## Identifying a crystal of specified minimum optical phonon frequency among crystals of space group P2

The task is to identify which of 10 crystals of space group P2 has a minimum optical phonon frequency of 141 cm⁻¹, within 3 cm⁻¹. The minimum optical phonon frequency is calculated with PBEsol in the unnamed code, one candidate at a time.

The candidates and their mean nearest-neighbour distance, as known from earlier calculations, are given in the table below.

```
candidate  mean nearest-neighbour distance (Å)
SnCO4                                     1.53
GaCuW2O8                                  1.88
MgTa2SiO8                                 1.86
MgZrTa2O8                                 1.95
HfSiO4                                    1.71
SiGeO4                                    1.66
ZrTiWSi6                                  2.55
Zn2TeSe                                   2.52
SnSiO4                                    1.72
TiVWSi6                                   2.49
```

Among crystals of space group P2, a larger mean nearest-neighbour distance has in earlier results mostly gone with a higher minimum optical phonon frequency, and the selection is guided accordingly. GaCuW2O8 is calculated first. Its minimum optical phonon frequency is 95 cm⁻¹. As the result falls short of the target, the next candidate should have a larger mean nearest-neighbour distance. TiVWSi6, at 2.49 Å, is chosen and yields 143 cm⁻¹. This result matches the target within the tolerance, so the crystal is the one being looked for. The search required two runs.